# Debye temperature across crystals that contain gallium: searching for a target value

The question is which of 11 crystals that contain gallium has a Debye temperature of 720.3 K, within 20.0 K. The Debye temperature is calculated with PET-OMAD-S in UPET 0.3.1, one candidate at a time. Here are the candidates with their mean atomic mass, which is known beforehand.

```
candidate  structure  mean atomic mass (u)
Ga3AsN2        I-4m2                 52.02
LiGaTe2         R-3m                 82.97
Ga3Sb2P         Imm2                 80.61
YSc2GaN4         R3m                 38.07
GaAlN2           R3m                 31.18
GaCu6Pb         Pmm2                 82.27
Ga3NiRu2       P-3m1                 78.33
GaIn3N4        P-4m2                 58.78
Sc2AlGa       P4/mmm                 46.65
Ga2RhRu      Heusler                 85.86
Sc3AlGaN5         Cm                 30.16
```

What helps in picking candidates is that, for crystals that contain gallium, earlier results mostly pair a higher mean atomic mass with a lower Debye temperature.

The first candidate is GaCu6Pb, and its Debye temperature comes out at 260.9 K.

The result is below the target, so I moved to a crystal with a lower mean atomic mass, namely Sc3AlGaN5 (30.16 u). That gives 804.6 K.

Fitting a straight line to the last two results gives a mean atomic mass of about 38.24 u. The remaining candidate closest to that is YSc2GaN4 (38.07 u), and it comes out at 596.7 K.

Drawing a straight line through the last two points, the target sits near a mean atomic mass of 33.37 u. The closest remaining crystal is GaAlN2, at 31.18 u, which gives 709.8 K.

So this crystal is the one, found after four runs.